Here the question was which of 14 sheets that contain germanium reaches an electron affinity of 2.0 eV, to within 0.1 eV. The candidates were done one after another with HSE06@PBE in GPAW 26.7.0. The structures were not relaxed with the same method. That step had been done with rev-vdW-DF2 beforehand.

The table below lists the band gap for each candidate, as known from earlier calculations.

| candidate | form | band gap (eV) |
|---|---|---|
| GeI2 | 2 layers | 2.74 |
| GeSnPCl | single layer | 1.55 |
| GePbS3 | single layer | 3.09 |
| TlGeF3 | 2 layers | 4.39 |
| Ge4Se3S | single layer | 1.67 |
| Ge2Sb2S5 | 2 layers | 0.77 |
| GeSiO3 | 2 layers | 4.22 |
| Ge2BrN | single layer | 1.45 |
| GeSnO2 | single layer | 2.56 |
| Ge4TeSe3 | single layer | 1.32 |
| GeSnPI | single layer | 1.52 |
| Ge2Bi3SbTe8 | single layer | 1.34 |
| GeSnSe2 | 4 layers | 1.01 |
| GeTe | single layer | 0.49 |

A helpful pattern from earlier work on sheets that contain germanium is that those with a larger band gap mostly have a smaller electron affinity. We can use that to decide which candidate to try.

1. The first candidate is GeSnO2, and its electron affinity comes out at 3.7 eV.
2. Too high, so the next choice is a crystal whose band gap is larger. That is GeSiO3, at 4.22 eV, and it comes out at 1.9 eV.

That is close enough to 2.0 eV, so the search stops with this crystal.